The task is to find, among 13 crystals that contain barium, one whose formation energy is -0.50 eV/atom, within 0.08 eV/atom. Candidates are calculated one after another with PBEsol in the unnamed code.

The mean atomic mass of each candidate is already known and listed below:

```json
[
  {"candidate": "Ba2TiSnO6", "structure": "Pmm2", "mean atomic mass (u)": 53.72},
  {"candidate": "Ba2Na4SrCaBi4", "structure": "C2/m", "mean atomic mass (u)": 110.85},
  {"candidate": "BaSrPCl", "structure": "P4/mmm", "mean atomic mass (u)": 72.84},
  {"candidate": "BaSrZr2O6", "structure": "I-42m", "mean atomic mass (u)": 50.34},
  {"candidate": "BaNb6O16", "structure": "Amm2", "mean atomic mass (u)": 41.34},
  {"candidate": "BaCu2As2", "structure": "I4/mmm", "mean atomic mass (u)": 82.85},
  {"candidate": "BaAgAs", "structure": "P6_3/mmc", "mean atomic mass (u)": 106.71},
  {"candidate": "Ba3HfSn2O9", "structure": "P-3m1", "mean atomic mass (u)": 64.79},
  {"candidate": "Ba2Al3FeO8", "structure": "P3", "mean atomic mass (u)": 38.53},
  {"candidate": "Ba2Cu3O5", "structure": "Cmmm", "mean atomic mass (u)": 54.53},
  {"candidate": "Ba2ZrPdO6", "structure": "Fm-3m", "mean atomic mass (u)": 56.83},
  {"candidate": "BaNiS3", "structure": "P6_3/mmc", "mean atomic mass (u)": 58.44},
  {"candidate": "Ba3LaAs2", "structure": "Immm", "mean atomic mass (u)": 116.79}
]
```

We choose candidates with one rule in mind: in earlier results for crystals that contain barium, those with a higher mean atomic mass mostly had a higher formation energy.

The calculation for Ba2Cu3O5, our first candidate, gives a formation energy of -1.47 eV/atom. The result is below the target, which points to a crystal with a higher mean atomic mass. For BaCu2As2, with a mean atomic mass of 82.85 u, the value obtained is -0.54 eV/atom. This crystal meets the target, and the search ends after two runs.